## Finding the biaxial strain in the (0001) plane that gives LaNi5 (P6/mmm) a chosen in-plane stress

Here is our question. At which biaxial strain in the (0001) plane does the in-plane stress of LaNi5 (P6/mmm) reach 1.9 GPa, within 0.4 GPa? We answer it with PBEsol calculations in Quantum ESPRESSO. Keep in mind that only a few settings are available. They are -1.6, -0.8, +0.8 and +1.6 %.

We begin at -0.8 %. The first run gives -2.4 GPa. The current value is too low. Here the physics helps, since more stretching needs more tensile stress. The next setting is therefore +0.8 %. It gives 2.1 GPa. We have hit the target within the tolerance. The search is over. For a finer answer, interpolate between the runs. This gives about +0.729 % for exactly 1.9 GPa.